Adjusting biaxial strain in the (010) plane to reach a target density in Pb4Te2SeS (Pmm2)

The task is to find the biaxial strain in the (010) plane that brings the density of Pb4Te2SeS (Pmm2) to 7.904 g/cm³ within 0.020 g/cm³. To this end, calculations were performed with PBE in VASP. The runs are restricted to -1.6, -0.8, 0, +0.8 and +1.6 %, and no other settings are available.

The initial run was made at +0.8 % and produced 7.675 g/cm³.
It is established that stretching a crystal usually lowers its density. Given that the value so far is too low, the next setting to examine is 0 %, and its result is 7.787 g/cm³.
On a straight-line estimate through the last two results, the target lies at about −0.84 %. The next run was therefore made at −0.8 %, the nearest possible setting, and gave 7.904 g/cm³.
The tolerance is met, and the search is accordingly closed.